**Films that contain tin: selection by surface energy**

The task is to find, among 9 films that contain tin, one with a surface energy of 0.676 J/m² to within 0.030 J/m². Candidates are calculated one by one with PET-OMat-S in UPET. The mean nearest-neighbour distance of each candidate is known from earlier calculations and is listed below.

| candidate | crystal structure | film | mean nearest-neighbour distance (Å) |
|---|---|---|---|
| GaSn(10-10) | NiAs type | 11.5 Å | 2.792 |
| InAgSn(010) | Cm | 10.6 Å | 2.986 |
| SnGeSiC(11-20) | P3m1 | 5.6 Å | 2.056 |
| Mg2SiSnN4(100) | I-4 | 9.5 Å | 1.871 |
| Cu2AgSn(100) | Ama2 | 8.9 Å | 2.649 |
| Ti3Sn(110) | Fm-3m | 4.6 Å | 2.693 |
| Pt2Sn3(0001) | P6_3/mmc | 6.5 Å | 2.734 |
| Cu2SnBi(11-20) | P-6m2 | 8.5 Å | 2.633 |
| Ag3Sn(100) | Pmmn | 9.8 Å | 2.979 |

Earlier results for films that contain tin show that those with a larger mean nearest-neighbour distance mostly have a lower surface energy. This guides the choice of candidate.

1. Ag3Sn(100) is taken first. Its surface energy is 0.533 J/m².
2. The result falls short of the target. The next candidate is therefore GaSn(10-10), whose mean nearest-neighbour distance is smaller at 2.792 Å, and it yields 0.492 J/m².
3. Contrary to the rule of thumb, GaSn(10-10) lies further from the target, which shows that the mean nearest-neighbour distance is not all that counts. With the result below the target, Ti3Sn(110) follows, having a mean nearest-neighbour distance of 2.693 Å, which is smaller. Its result is 1.301 J/m².
4. A linear estimate from the last two results places the target near a mean nearest-neighbour distance of 2.769 Å. The closest remaining candidate is Pt2Sn3(0001), at 2.734 Å, which yields 0.648 J/m².

That result is within the tolerance, and this crystal is therefore the one sought.